# Selection of a crystal with a target ionisation energy from films that contain selenium

An ionisation energy of 5.3 eV, within 0.1 eV, is the target of this search among 10 films that contain selenium. For each candidate, the ionisation energy is obtained from a separate RPBE calculation in SIESTA 5.4.2. These calculations were performed on structures that had already been relaxed at the PBE level.

For each candidate, the band gap obtained in earlier calculations is shown below.

```
candidate             crystal structure    film  band gap (eV)
Mg2Cd2TeSe3(11-20)                 P3m1   4.4 Å           2.83
Mg3Cd3Te2SeS3(10-10)               P31m  13.0 Å           2.04
Cd2HgSeS2(11-20)                   P3m1   6.4 Å           1.65
GaCuTeSe(010)                        Cc   4.2 Å           1.63
CaSe(001)                     rock salt  14.9 Å           2.44
AlCuSe2(110)                      I-42d   4.0 Å           2.63
MgCdSe2(10-10)                   P6_3mc   7.5 Å           1.64
Zn5Se2S3(11-20)                     R3m   3.9 Å           3.35
GaCuSe2(110)                      I-42d   6.0 Å           0.86
Cd5Se4S(11-20)                      R3m   8.7 Å           1.67
```

The choice of candidates is guided by earlier results for films that contain selenium, in which a larger band gap mostly goes with a higher ionisation energy.

As the first candidate, Zn5Se2S3(11-20) is calculated, and its ionisation energy comes out as 6.1 eV. This result is above the target, so a crystal with a smaller band gap is taken next: Mg3Cd3Te2SeS3(10-10), whose band gap is 2.04 eV. It gives 5.8 eV. The last result exceeds the target. A candidate with a smaller band gap is therefore calculated: GaCuSe2(110) (0.86 eV), which yields 5.3 eV. This crystal is therefore accepted as the one looked for, and the search is concluded.